### Finding the pressure at which TiTaMoC3 (P3m1) reaches a target change in volume per atom

The question here is at which pressure the change in volume per atom of TiTaMoC3 (P3m1) reaches -3.4 %, within 0.2 %. Calculations with vdW-DF3-opt2 in Quantum ESPRESSO are used to answer it. Only the settings 4, 8, 12 and 16 GPa were available for the runs.

First, 8 GPa is tried, giving -2.4 %. The value is too high. Which way to move is not yet known from one run, so 12 GPa is tried next and gives -3.5 %. The tolerance is satisfied at this point, which concludes the search. An interpolation between the runs puts exactly -3.4 % at about 11.64 GPa.